### Screening crystals that contain nickel for a target mean nearest-neighbour distance

The task is to find, among 13 crystals that contain nickel, a crystal with a mean nearest-neighbour distance of 2.529 Å to within 0.030 Å. Each candidate is calculated in turn with PBEsol in VASP 6.6.1.

The following table collects the mean atomic mass, which is known in advance for all candidates.

```
candidate   structure  mean atomic mass (u)
MnNiRhSn        F-43m                  83.8
NiBi2            P31m                 158.9
Fe3NiSi         P2_13                  50.9
NiPtSi           Amm2                  94.0
Co4NiCu2Pt       P2/m                  77.1
NiPdSn8          C222                 111.5
NiH         rock salt                  29.9
ErNi2B2C       I4/mmm                  53.0
TiNbAl3Ni3        R3m                  49.7
NiP         NiAs type                  44.8
NiPtSi2        Pmc2_1                  77.5
Ni7Ru           Im-3m                  64.0
Nb7NiSi8           Pm                  58.4
```

For crystals that contain nickel, earlier results indicate that the mean nearest-neighbour distance is mostly larger where the mean atomic mass is higher, and the search made use of this. The first calculation, for NiPtSi2, yields 2.318 Å. With the result too low, the search moves to NiPdSn8, whose mean atomic mass of 111.5 u is higher, and obtains 2.705 Å. Following a linear estimate of about 96.0 u for the mean atomic mass, we choose NiPtSi, the closest remaining candidate at 94.0 u, and obtain 2.334 Å. The guiding rule, applied to the results gathered so far, narrows the mean atomic mass of the wanted crystal to the range from 94.0 u to 111.5 u. None of the candidates left to try falls within it, so the screening stops short of its aim, the nearest value being the 2.705 Å found for NiPdSn8.